At which share of S replaced by Se does CdZnS2 (P-4m2) have a density of 5.346 g/cm³, to within 0.050 g/cm³? We address this with PBEsol calculations in GPAW 26.7.0. The set of possible settings was limited to 0, 25, 50, 75 and 100 %.

A first calculation at 100 % returns 5.565 g/cm³. Since the first setting lies at one end of the range, a result that is too high leaves only one side open. The search moves to 75 %. This run gives 5.361 g/cm³. The result is within the tolerance. No further runs are needed.